Finding the pressure that gives BAs (P6_422) the wanted shortest interatomic distance

We want the pressure at which BAs (P6_422) has a shortest interatomic distance of 2.116 Å, within 0.002 Å. The calculations for this are done with PBEsol in the unnamed plane-wave code. For this question, the runs are limited to -2, -1, 0, 0.3, 0.7, 1.5, 3, 5, 7.5 and 10 GPa. Other settings cannot be computed here.

At 0 GPa, the first calculation gives 2.112 Å. Our result is too low, so we need to move the setting. We know that pressure usually brings the atoms closer together. That points us to −2 GPa, which gives 2.122 Å. Following a straight line through the last two runs, the target should be at about −0.80 GPa. So we try −1 GPa, the nearest available setting, and get 2.117 Å. Good, that lies within the tolerance of the target value. The search ends here.

Here are all the runs from this walkthrough, shown in the order we ran them.

```
pressure (GPa)  shortest distance (Å)
0                               2.112
−2                              2.122
−1                              2.117
```